Target: a mean nearest-neighbour distance of 2.5509 Å for TaMo3Se8 (P-6m2), with a tolerance of 0.0010 Å. We vary the biaxial strain in the (0001) plane and calculate each case with rev-vdW-DF2 in VASP. Only -1.6, -0.8, 0, +0.8 and +1.6 % are possible settings for a run here.

The first run, at -1.6 %, gives 2.5462 Å. The value so far is too low. Since stretching a crystal usually moves its atoms apart, the next setting to try is -0.8 %, and it gives 2.5513 Å. That is within the tolerance, so the search stops here.